Finding the share of S replaced by Se that gives SnS2 (single layer) a set lattice parameter a

Quantum ESPRESSO 7.5 calculations with PBEsol guide the search. The target is a lattice parameter a of 3.76 Å for SnS2 (single layer), within 0.01 Å. We vary the share of S replaced by Se. Only a fixed set of settings is available: 0, 37.5, 50, 75 and 100 %.

Run one uses 0 % and yields 3.64 Å. With the first run placed at the extreme end of the range and its result too low, the search could only move in one direction. 37.5 % was therefore tried next, giving 3.70 Å. The last two runs give a linear estimate of about 75 %. We choose 75 %, the closest setting, and find 3.76 Å. We are within the tolerance now, and the search stops after three runs.